### Longitudinal speed of sound of crystals that contain sulfur: screening for a target value

Target: longitudinal speed of sound of 3.7 km/s, within 0.1 km/s, among 14 crystals that contain sulfur. Method Stillinger-Weber, program LAMMPS 22 Jul 2025, one candidate per run.

Values of volume per atom for the candidates are known from earlier calculations and are given in the following table.

```
candidate,structure,volume per atom (Å³)
ZnCd4HgS6,Pm,24.0
Hg6Te3Se2S,P3m1,30.2
Hg4Te2SeS,P-42m,30.0
Zn5CdTe3S3,P3m1,24.7
Hg2SeS,Cm,26.6
Hg2SeS,P3m1,26.6
Zn2Cd2TeSeS2,P-42_1m,25.1
ZnCd2HgSe3S,Pm,25.7
Zn3Hg3Se5S,P3m1,24.8
ZnCd2HgSe2S2,P3m1,25.1
ZnCd3TeS3,R3m,25.6
Zn3SeS2,Imm2,21.0
CdHg2SeS2,Cmc2_1,26.0
Zn3Cd3Te4SeS,P1,28.4
```

In earlier results for crystals that contain sulfur, the longitudinal speed of sound is mostly lower where the volume per atom is larger. This was taken as a guide for the search among crystals that contain sulfur.

The first candidate is ZnCd4HgS6. Its longitudinal speed of sound comes out as 4.6 km/s.

This is too high, so a crystal with a larger volume per atom is taken next: Hg2SeS (Cm), with 26.6 Å³. It gives 3.3 km/s.

By the linear estimate, the volume per atom should be about 25.8 Å³. Nearest among the remaining crystals: ZnCd2HgSe3S, 25.7 Å³, giving 4.0 km/s.

From a straight line through the latest two points, a volume per atom of about 26.1 Å³ is expected. CdHg2SeS2 (26.0 Å³) is calculated next: 3.7 km/s.

With this result the search ends, since this crystal is the one being looked for.